Search among crystals that contain mercury for a target effective electron mass

Among 9 crystals that contain mercury, one with an effective electron mass of 0.18 mₑ within 0.01 mₑ is sought. PBE+D3(BJ) calculations in CP2K 2026.2 treat one candidate at a time. The crystal structures were relaxed beforehand with PBEsol. For each candidate, the minimum direct gap is known from earlier calculations:

| candidate | minimum direct gap (eV) |
|---|---|
| Mg2Cd2HgSe5 (R3m) | 0.48 |
| ZnCd3HgTe5 (Cm) | 0.48 |
| Zn2HgSe3 (Imm2) | 0.38 |
| ZnHgSiSe2S2 (P-4) | 1.45 |
| Zn3Cd2HgS6 (P3m1) | 0.77 |
| Zn3Cd2HgTe6 (P3m1) | 0.40 |
| ZnCdHgTe3 (P3m1) | 0.33 |
| Mg2Cd2HgS5 (R3m) | 0.95 |
| Zn2CdHgTe4 (I-4) | 0.57 |

Earlier results for crystals that contain mercury show that those with a larger minimum direct gap mostly have a larger effective electron mass. This trend guides the choice of candidates, and it applies only to crystals that contain mercury.

1. A first calculation for ZnCd3HgTe5 yields 0.04 mₑ.
2. The result falls short of the target. Next is ZnHgSiSe2S2, whose minimum direct gap is larger at 1.45 eV, and it gives 0.18 mₑ.

This matches the target of 0.18 mₑ within the tolerance, so the crystal is the one looked for.